### LaB6 (Pm-3m): finding the biaxial strain in the (001) plane that gives the wanted mean nearest-neighbour distance

For LaB6 (Pm-3m), which biaxial strain in the (001) plane gives a mean nearest-neighbour distance of 1.885 Å? A result within 0.003 Å counts. We find out with PBEsol in GPAW. Pick from -1.5, 0, +1.5 and +3 %. Those are the only settings we can run.

We start at 0 %. The result is 1.846 Å.

The last value was too low. Since stretching a crystal usually moves its atoms apart, the right move is toward +3 %. The result there is 1.886 Å.

That falls within the tolerance. We are done after two runs.

To hit exactly 1.885 Å, interpolation between the runs suggests about +2.93 %.